**The Debye temperature of crystals of space group P3m1 and the search for a target value**

Search over 11 crystals of space group P3m1 for a Debye temperature of 310.89 K within 6.00 K. Method: SevenNet-0 in SevenNet, one candidate per run.

Known volumes per atom of the candidates, from earlier calculations:

```
candidate,volume per atom (Å³)
NiPdSi,13.4
AlIn2Sb2As,32.1
Mg3TeSeS,27.9
AlIn2SbAs2,29.6
LiCoIrSi,11.6
GaInAsN,20.0
AlGaB2N4,8.5
In2CO,16.9
LiNbS2,16.2
NiPtRu2,13.5
Co3NiPt,13.0
```

For crystals of space group P3m1, earlier results link a larger volume per atom mostly to a lower Debye temperature. The next candidate is picked accordingly.

The first candidate is GaInAsN, with a Debye temperature of 250.36 K. The result is too low. In2CO, with the smaller volume per atom of 16.9 Å³, follows and gives 313.21 K. This crystal is therefore the answer, found after two runs.